### Selection of crystals that contain lead by shear modulus

Among 14 crystals that contain lead, one is sought whose shear modulus lies within 2.00 GPa of 9.14 GPa. Candidates are calculated one after the other, using SevenNet-0 in SevenNet. Below is the mean nearest-neighbour distance for every candidate. These values were calculated earlier.

```json
[
  {"candidate": "Cd2Pb3Te2Se3 (C2/m)", "mean nearest-neighbour distance (Å)": 2.919},
  {"candidate": "RuPbO3 (cubic perovskite)", "mean nearest-neighbour distance (Å)": 2.167},
  {"candidate": "AlAu2PbO4 (P-3m1)", "mean nearest-neighbour distance (Å)": 2.073},
  {"candidate": "Sn3PbO8 (Cmmm)", "mean nearest-neighbour distance (Å)": 2.104},
  {"candidate": "CdRh2Ge2Pb (Cm)", "mean nearest-neighbour distance (Å)": 2.658},
  {"candidate": "YPb3 (Cu3Au type)", "mean nearest-neighbour distance (Å)": 3.459},
  {"candidate": "Hf4Ni4SiPb3 (P-43m)", "mean nearest-neighbour distance (Å)": 2.584},
  {"candidate": "KPb2 (cubic Laves)", "mean nearest-neighbour distance (Å)": 3.594},
  {"candidate": "BaGe2PbO6 (P4/mmm)", "mean nearest-neighbour distance (Å)": 2.120},
  {"candidate": "PbTe (rock salt)", "mean nearest-neighbour distance (Å)": 3.284},
  {"candidate": "BaRu2PbO6 (Imm2)", "mean nearest-neighbour distance (Å)": 2.129},
  {"candidate": "CaZr2PbO6 (Amm2)", "mean nearest-neighbour distance (Å)": 2.128},
  {"candidate": "V6SnPb (Pm-3)", "mean nearest-neighbour distance (Å)": 2.549},
  {"candidate": "WPb2TeO8 (I-4)", "mean nearest-neighbour distance (Å)": 1.980}
]
```

For crystals that contain lead, the shear modulus mostly falls as the mean nearest-neighbour distance rises. Earlier results show this. The choice of the next candidate follows it.

The first candidate is AlAu2PbO4. Its shear modulus comes out at 27.89 GPa. Too high. V6SnPb is chosen next for its larger mean nearest-neighbour distance of 2.549 Å. The result is 41.65 GPa. V6SnPb did not behave as the rule of thumb expects. Its result went further from the target. So the mean nearest-neighbour distance alone does not decide. A larger mean nearest-neighbour distance should lower the result. Candidate PbTe (3.284 Å) gives 21.40 GPa. The result is above the target. The next candidate should have a larger mean nearest-neighbour distance. KPb2, at 3.594 Å, gives 8.65 GPa. KPb2 gives 8.65 GPa, which matches 9.14 GPa within the tolerance. The search used four runs.